## Which of the crystals that contain tungsten comes closest to the wanted maximum zone-centre phonon frequency without LO shift

Which of 13 crystals that contain tungsten has a maximum zone-centre phonon frequency without LO shift of 576.4 cm⁻¹, within 20.0 cm⁻¹? The maximum zone-centre phonon frequency without LO shift is calculated with PBE in CP2K, one candidate at a time. For each candidate, the volume per atom is already available from previous calculations.

| candidate | structure | volume per atom (Å³) |
|---|---|---|
| NbWSe4 | Cmmm | 22.80 |
| RuW | WC type | 15.01 |
| PtIrWMo | Pmm2 | 15.22 |
| WSi | CsCl type | 14.22 |
| TaW5 | Cmmm | 16.32 |
| AgWO3 | cubic perovskite | 12.01 |
| RuWC2 | P3m1 | 12.46 |
| WGe2 | I4/mmm | 15.60 |
| WMoN2 | P-3m1 | 10.15 |
| PdWGe | P-62m | 15.51 |
| TaNbW2 | F-43m | 16.88 |
| Ta2W | P-3m1 | 17.34 |
| Al3W | I4/mmm | 15.24 |

In earlier results for crystals that contain tungsten, the volume per atom and the maximum zone-centre phonon frequency without LO shift mostly move in opposite directions: a larger volume per atom comes with a lower maximum zone-centre phonon frequency without LO shift. The search uses this.

1. Starting with Ta2W, the result is 163.4 cm⁻¹.
2. A value below the target calls for a smaller volume per atom. The choice is AgWO3, whose volume per atom is 12.01 Å³, and its result is 588.6 cm⁻¹.

This crystal is the one sought, and the search ends.